Which of 11 crystals that contain barium has a band gap of 2.3 eV, within 0.2 eV? We calculated the band gap with r2SCAN in the unnamed plane-wave code, one candidate at a time.

The candidates and their formation energy, taken from earlier calculations, are given below.

\begin{tabular}{lrr}
\hline
candidate & structure & formation energy (eV/atom) \\
\hline
Ba2CaTi3O9 & Cmmm & -3.390 \\
BaSrHfSnO6 & Pmmm & -3.058 \\
BaGa3Pt & I4mm & -0.707 \\
Ba2SrSn3O9 & Cmmm & -2.458 \\
Ba2FeMoO6 & Fm-3m & -2.582 \\
BaZr2PbO6 & I-42m & -3.143 \\
BaHfV2O7 & Imma & -2.931 \\
Ba2Na4SrCaBi4 & C2/m & -0.878 \\
BaTi2PbO6 & R3m & -2.973 \\
BaSrZr2O6 & Fm-3m & -3.570 \\
BaSrNb6O12 & R3m & -2.407 \\
\hline
\end{tabular}

For crystals that contain barium, earlier results show that the band gap is mostly smaller where the formation energy is higher. The search made use of this. For BaHfV2O7, the first candidate, the band gap is 0.0 eV. The result falls short of the target. BaSrZr2O6, with its lower formation energy of -3.570 eV/atom, gives 3.8 eV. A linear estimate places the target near a formation energy of -3.318 eV/atom. The closest remaining candidate is Ba2CaTi3O9, with -3.390 eV/atom, which gives 2.2 eV. This is the crystal that was sought.